There are 12 crystals that contain germanium to choose from. We look for one with a minimum direct gap of 0.5 eV, within 0.1 eV. The minimum direct gap is calculated with revTPSS in VASP, one candidate at a time. Before these calculations, all structures were relaxed with r2SCAN. Each candidate comes with a known mean atomic mass. Here are the values.

```json
[
  {"candidate": "SiGeO4 (P-42_1m)", "mean atomic mass (u)": 27.5},
  {"candidate": "GeC (zinc blende)", "mean atomic mass (u)": 42.3},
  {"candidate": "HfGeO4 (P-4m2)", "mean atomic mass (u)": 52.5},
  {"candidate": "Sr3HfGeO7 (I4mm)", "mean atomic mass (u)": 52.2},
  {"candidate": "Ga2In2GeO8 (C2/m)", "mean atomic mass (u)": 43.8},
  {"candidate": "GePbSb2TeSe4 (Cm)", "mean atomic mass (u)": 107.4},
  {"candidate": "SiGe5N8 (Pm)", "mean atomic mass (u)": 35.9},
  {"candidate": "Ge2Sb2Se5 (Cm)", "mean atomic mass (u)": 87.1},
  {"candidate": "Ge5Te4Se (I4/mmm)", "mean atomic mass (u)": 95.3},
  {"candidate": "Mg3SiGe2N6 (C2/m)", "mean atomic mass (u)": 27.5},
  {"candidate": "SiGe7 (P-4m2)", "mean atomic mass (u)": 67.1},
  {"candidate": "SiGeO4 (I-4)", "mean atomic mass (u)": 27.5}
]
```

Earlier results for crystals that contain germanium show a trend. Those with a higher mean atomic mass mostly have a smaller minimum direct gap. We use this to choose the next candidate.

1. We start with Ga2In2GeO8. The result is 1.7 eV.
2. This is too high. So we pick a crystal with a higher mean atomic mass: SiGe7, with 67.1 u. It gives 0.5 eV.

The value agrees with 0.5 eV within the tolerance. So this crystal is the one we wanted.